A crystal with a band gap of 0.56 eV, within 0.09 eV, was sought among 16 crystals of space group I-42d. The band gap was calculated for one candidate after another with PBEsol in FLEUR MaX-R8.1. Before these calculations, the structures were relaxed with r2SCAN.

The following table lists the mean atomic mass of each candidate, as already known:

<table>
<tr><th>candidate</th><th>mean atomic mass (u)</th></tr>
<tr><td>CdSiAs2</td><td>73</td></tr>
<tr><td>ZnGeP2</td><td>50</td></tr>
<tr><td>GeSn3</td><td>107</td></tr>
<tr><td>BeSnP2</td><td>47</td></tr>
<tr><td>Mg2TeSe</td><td>64</td></tr>
<tr><td>CdGeAs2</td><td>84</td></tr>
<tr><td>ZnSnSb2</td><td>107</td></tr>
<tr><td>InCuTe2</td><td>108</td></tr>
<tr><td>BeGeAs2</td><td>58</td></tr>
<tr><td>CdSnP2</td><td>73</td></tr>
<tr><td>CuInS2</td><td>61</td></tr>
<tr><td>InAuS2</td><td>94</td></tr>
<tr><td>InAlSb2</td><td>96</td></tr>
<tr><td>MgSiAs2</td><td>51</td></tr>
<tr><td>MgSiN2</td><td>20</td></tr>
<tr><td>GaAuS2</td><td>83</td></tr>
</table>

For crystals of space group I-42d, a higher mean atomic mass has been found in earlier results to go mostly with a smaller band gap. The choice was guided by this.

1. For InAuS2, the first candidate, the band gap came out as 0.00 eV.
2. Too low a result was obtained, and the next candidate, GaAuS2, was picked for its lower mean atomic mass of 83 u. Its result is 0.00 eV.
3. Too low, so the search moved to a lower mean atomic mass, choosing Mg2TeSe at 64 u. It gave 2.23 eV.
4. Too high a result was obtained, and the next candidate, CdSiAs2, was picked for its higher mean atomic mass of 73 u. Its result is 0.53 eV.

This crystal is therefore the one that was looked for, and the search was ended there.